ZnCdTeSe (P3m1): finding the strain along [1-100] under uniaxial stress that gives a chosen band gap

We seek the strain along [1-100] under uniaxial stress at which the band gap of ZnCdTeSe (P3m1) comes to 0.57 eV, within 0.01 eV. Each run is a calculation with PBE in CP2K 2026.2. Calculations can be run only at the settings -4.5, -3, -1.5 and 0 %.

The search starts at 0 %, where the value is 0.60 eV.

The opening run sat at one end of the range of settings. Its value is too high. This leaves only the settings on one side. The search continues with -3 %, which yields 0.53 eV.

The last two runs define a straight line. It meets the target at roughly -1.3 %, so the next run is at -1.5 %. The value is 0.57 eV.

The tolerance is satisfied. The search therefore ends.

The runs discussed so far are summarised in the table below, in the sequence in which they were performed.

```
strain (%)  band gap (eV)
0                    0.60
-3                   0.53
-1.5                 0.57
```